**Screening bismuth-doped crystals that contain tellurium by substitution energy**

The task is to find which of 8 bismuth-doped crystals that contain tellurium comes to a substitution energy of 1.551 eV, allowing 0.070 eV. The candidates are calculated with rev-vdW-DF2 in CP2K 2026.2, one at a time. From previous calculations, the distance to the site's neighbours is known for all of the candidates. These values are collected in the table.

\begin{tabular}{lrrr}
\hline
candidate & crystal structure & defect & mean distance to neighbours (Å) \\
\hline
Pb3TeSeS & P3m1 & Bi-doped, cell of 24 atoms & 3.2372 \\
WMoTe2Se2 & P-6m2 & Bi-doped, cell of 24 atoms & 2.9036 \\
ScInTe3 & Cmc2\_1 & Bi-doped, cell of 30 atoms & 3.0384 \\
HfTaTe4 & P-3m1 & Bi-doped, cell of 24 atoms & 3.0409 \\
TaTeSe & P-6m2 & Bi-doped, cell of 24 atoms & 3.0753 \\
PtTeS & P-3m1 & Bi-doped, cell of 24 atoms & 2.8116 \\
HfSnTe2S2 & Imma & Bi-doped, cell of 24 atoms & 2.8352 \\
SnSb2Te4 & R-3m & Bi-doped, cell of 28 atoms & 3.2093 \\
\hline
\end{tabular}

For bismuth-doped crystals that contain tellurium, previous calculations suggest that a larger distance to the site's neighbours usually goes together with a higher substitution energy. The search made use of this trend.

The first calculation is for Bi-doped PtTeS and gives 0.219 eV. Since the result is below the target, a crystal with a larger distance to the site's neighbours is chosen next. This is Bi-doped ScInTe3, whose distance to the site's neighbours is 3.0384 Å, and it gives 1.600 eV. This matches the target of 1.551 eV within the tolerance, so the search among the crystals ends here.